The question here is the biaxial strain in the (0001) plane at which the density of ScInN2 (R-3m) comes to 6.270 g/cm³, within 0.020 g/cm³. It is answered by calculations with LAK in VASP. Calculations can be done at -2, -1, 0, +1 and +2 % and at no other setting.

The first run, at 0 %, gives 6.319 g/cm³.

It is known that stretching a crystal usually lowers its density. With the current value too high, the search continues at +1 %, which yields 6.225 g/cm³.

No available setting meets the target. The target of 6.270 g/cm³ falls between the results of the neighbours 0 % and +1 %, neither of which is close enough, and the nearer one is +1 % at 6.225 g/cm³. Linear interpolation places the target at about +0.5 %.